Goal: a minimum optical phonon frequency of 227.2 cm⁻¹ for CdF2 (single layer), within 0.5 cm⁻¹, by choice of strain along a shortest lattice vector under uniaxial stress. The runs are done with PBE in VASP 6.6.1. Only the settings 0, +0.8, +1.6 and +3.2 % are available for runs.

A first run at 0 % returns 232.5 cm⁻¹. The first result, taken at an end of the range, was too high. This leaves only one direction open. Running with +0.8 % gives 230.1 cm⁻¹. From the last two runs, a linear estimate gives roughly +1.77 %. The nearest setting is +1.6 %, with a result of 227.5 cm⁻¹. The deviation from the target of 227.2 cm⁻¹ is within the tolerance, so no further runs are needed.